The study seeks the strain along [001] under uniaxial stress at which CdBiClO2 (P2_1/m) has a uniaxial stress of 0.6 GPa, within 0.1 GPa. We run PBE+D3(BJ) in VASP to find it. Runs are available at -1, -0.5, +0.5 and +1 % and at no other setting.

Our first run uses -1 % and returns -0.7 GPa. It is known that more stretching needs more tensile stress. As the present result is too low, the search continues with -0.5 % and finds -0.3 GPa.

The linear estimate from the last two runs points to about +0.62 %, so we run at +0.5 %, the closest available setting. It yields 0.3 GPa. Drawing a straight line through the last two results places the target near +1.00 %. We take +1 %, the nearest setting we can use, and obtain 0.6 GPa. This is within the tolerance, so the search ends.

The table that follows summarizes the runs above, ordered as we make them.

| strain (%) | uniaxial stress (GPa) |
|---|---|
| -1 | -0.7 |
| -0.5 | -0.3 |
| 0.5 | 0.3 |
| 1 | 0.6 |